At what biaxial strain in the (10-10) plane does the volume per atom of YScAl2O6 (P-3m1) reach 11.552 Å³, within 0.020 Å³? Calculations with CHGNet 0.3.0 in the chgnet package answer this. Calculations can be done for -2.4, -1.2, 0, +1.2 and +2.4 % and for no other setting.

A first calculation at 0 % gives 11.332 Å³. So far the result is too low. We know that stretching a crystal usually gives it more volume. That points to +1.2 %, which gives 11.446 Å³. A straight line through the last two runs reaches the target near +2.3 %. The nearest available setting is +2.4 %, which gives 11.559 Å³. Close enough to the target of 11.552 Å³. The search ends after three runs.